Using VASP and PBEsol, we sought the biaxial strain in the (0001) plane at which the strain normal to the plane of ZnCdSe2 (P6_3mc) comes to 1.1 %, with a tolerance of 0.2 %. No setting other than -3, -1.5, +1.5 and +3 % can be run.

Starting at +1.5 %, we obtain −1.1 %. So far the result is too low, and a crystal that is stretched in a plane usually gets thinner across it. The search therefore moves to −1.5 %, with 1.1 %. That is within tolerance, so no further run is needed. The search took two runs.